# Crystals that contain aluminium screened by band gap

This search looked among 8 crystals that contain aluminium for one with a band gap of 0.491 eV, within 0.030 eV. Candidates were calculated one after another using PBEsol+D3(BJ) in PySCF. Relaxed structures were taken from prior PBE calculations.

The mean atomic mass of every candidate was already known and is listed below.

```
candidate	mean atomic mass (u)
AlIn3Sb2As2 (R3m)	96
Al4SbAs2P (P-42m)	51
Al4B2Sb4AsP (P3m1)	60
Al4Sb3P (P-43m)	63
AlIn3As2P2 (R3m)	73
GaAlP2 (R3m)	40
AlGaSbP (R3m)	62
Al4In2Sb4AsP (P3m1)	78
```

Candidates were chosen using a trend seen in earlier results for crystals that contain aluminium, where a higher mean atomic mass mostly came with a smaller band gap.

The search started from Al4B2Sb4AsP, which gave 0.000 eV. This was too low, so a crystal with a lower mean atomic mass came next: GaAlP2, with a mean atomic mass of 40 u. It gave 1.494 eV. A linear estimate from the last two results placed the target near a mean atomic mass of 53 u. The closest remaining candidate was Al4SbAs2P, at 51 u, which gave 0.495 eV. This crystal satisfied the target within the tolerance, and no further candidates were checked.